We wish to identify which of 9 crystals that contain hafnium comes within 0.1000 eV/atom of a formation energy of −0.7635 eV/atom. Each candidate is calculated separately in VASP 6.6.1 with PBE. Earlier calculations have already given the mean nearest-neighbour distance of every candidate. These values are collected in the following table.

```
candidate,structure,mean nearest-neighbour distance (Å)
ZrHfTi2Ge4,Pmm2,2.66
HfSiO4,Pmma,1.73
HfTiMo2O8,Pmmm,2.03
Li2HfCoP2,P-4m2,2.53
HfGa4,Im-3m,2.72
ZrHf3P3C,Amm2,2.46
HfSiO4,I4_1md,1.82
Mg2HfSnO6,I4/m,2.10
Hf3Nb3CN5,P3m1,2.23
```

Earlier results for crystals that contain hafnium show that those with a larger mean nearest-neighbour distance mostly have a higher formation energy. We use this trend to guide our choice.

The first candidate is HfTiMo2O8, with a calculated formation energy of −2.4802 eV/atom. Because this is too low, the next run is for Li2HfCoP2, a crystal with a larger mean nearest-neighbour distance (2.53 Å). It yields −0.7124 eV/atom. Its value matches the target of −0.7635 eV/atom within the tolerance, so this crystal is the one we sought.